Target: a band gap of 2.65 eV, within 0.10 eV, among 9 crystals that contain barium. Each candidate is calculated in turn using PBE in the unnamed code.

The table sets out the formation energy of every candidate, as known from earlier calculations.

```
candidate     structure  formation energy (eV/atom)
BaMgCd4Sb4         P2/m                      -0.325
BaSrTiPbO6         Pmm2                      -2.362
BaCaHf2O6        P4/mmm                      -3.245
BaSrTiRuO6     P4_2/mmc                      -2.450
Ba2TiSnO6         Fm-3m                      -2.638
BaCa4Si3         P4/mmm                      -0.393
Ba2NaCu2AgO4        P-1                      -1.418
BaCaNCl             R3m                      -1.423
Ba2SrZr3O9         Cmmm                      -3.269
```

In crystals that contain barium, as earlier results show, a smaller band gap mostly accompanies a higher formation energy. The search uses this as a guide.

Candidate one is BaCaHf2O6: 3.66 eV.

Too high, so the search moves to a higher formation energy and takes BaSrTiRuO6, with -2.450 eV/atom. The result is 0.00 eV.

The result falls short, so a lower formation energy is tried: Ba2TiSnO6, at -2.638 eV/atom, gives 2.71 eV.

Close enough to 2.65 eV, so this crystal is the one looked for.